## Using the biaxial strain in the (010) plane to reach a given band gap for Ta2O5 (Cmmm)

At what biaxial strain in the (010) plane does the band gap of Ta2O5 (Cmmm) reach 4.518 eV, to within 0.020 eV? We answer this with calculations using PBE0@PBE in GPAW. Structural relaxation was done beforehand, with PBEsol. The runs are restricted to -1.2, 0, +1.2 and +2.4 %, and no other settings can be used.

The first run, at 0 %, gives 4.641 eV. Since the value is too high and one run cannot indicate the direction, we try +2.4 % next. This gives 4.418 eV. A linear estimate from the last two runs puts the target at about +1.3 %. The nearest setting we can use is +1.2 %, giving 4.530 eV. This meets the target: at +1.2 %, the result is 4.530 eV. The search took three runs.